At which biaxial strain in the (001) plane does the density of ZrN (rock salt) reach 7.278 g/cm³, within 0.010 g/cm³? Calculations with PET-MAD-S 1.6 in UPET answer this. Only the values -0.75, 0, +0.75 and +1.5 % can be sampled in the calculations.

A first run at +1.5 % yields 7.004 g/cm³. The value so far is too low. We know that stretching a crystal usually lowers its density. The next run therefore used 0 %. It gave 7.183 g/cm³. A straight line through the last two runs reaches the target at about -0.80 %. The nearest available setting is -0.75 %, which gives 7.274 g/cm³. This is within the tolerance of the target. The search ends here.

The table below lists all runs in the order in which they were made.

```
strain (%)	density (g/cm³)
1.5	7.004
0	7.183
-0.75	7.274
```